Which of the 12 crystals that contain indium reaches an elastic constant C44 of 31.29 GPa, within 2.00 GPa? We answer this by calculating candidates one at a time with PET-OMAD-S in UPET. We start from the mean nearest-neighbour distance of each candidate, which earlier calculations provide:

| candidate | structure | mean nearest-neighbour distance (Å) |
|---|---|---|
| Ga2InBi3 | P3m1 | 2.7682 |
| Sc3InN4 | I4/mmm | 2.2261 |
| Na2InPb | F-43m | 3.2795 |
| In4BiP3 | P-43m | 2.6106 |
| InBSbN | P3m1 | 1.8874 |
| InBP2 | P3m1 | 2.1214 |
| Li2InAg | F-43m | 2.8082 |
| Al2InAsP2 | I-4m2 | 2.4220 |
| GaInO2 | R-3m | 2.0688 |
| In2AgSn2 | I4/mmm | 3.1146 |
| Cs2InAuI6 | P4/mmm | 3.1269 |
| AlIn2SbP2 | P3m1 | 2.5047 |

Among crystals that contain indium, a larger mean nearest-neighbour distance has mostly gone together with a lower elastic constant C44 in earlier results. That trend helps decide which candidate to try next.

For the first candidate, Al2InAsP2, the result is 44.87 GPa.

That is too high, so the next candidate should have a larger mean nearest-neighbour distance. We chose In4BiP3, whose mean nearest-neighbour distance is 2.6106 Å, and it gives 30.69 GPa.

This is within the tolerance, so this crystal is the one sought.